Matching a target density within crystals with the Heusler structure that contain palladium

The aim is to identify, among 12 crystals with the Heusler structure that contain palladium, a crystal with a density of 5.4 g/cm³ within 0.2 g/cm³, calculating the density of one candidate after another with PET-OMat-S in UPET.

The mean atomic mass of every candidate is already known and is listed below.

\begin{tabular}{lr}
\hline
candidate & mean atomic mass (u) \\
\hline
LiMg2Pd & 40.5 \\
Al2AgPd & 67.1 \\
AgPd2Ge & 98.3 \\
LiMgPd2 & 61.0 \\
CaHoPd2 & 104.5 \\
Li2CdPd & 58.2 \\
Mg2ZnPd & 55.1 \\
MnPd2Sb & 97.4 \\
FeCoPd2 & 81.9 \\
LiPd2Ge & 73.1 \\
Zn2AuPd & 108.5 \\
Mg2PdPt & 87.5 \\
\hline
\end{tabular}

For crystals with the Heusler structure that contain palladium, earlier calculations indicate that where the mean atomic mass is higher, the density is mostly higher as well. This trend steers the search. The calculation for LiMg2Pd, the first candidate, yields a density of 3.9 g/cm³. As the result is too low, the search moves to a higher mean atomic mass and takes Mg2ZnPd (55.1 u), which comes out at 5.4 g/cm³. With this the result falls inside the tolerance, which identifies the crystal that was looked for.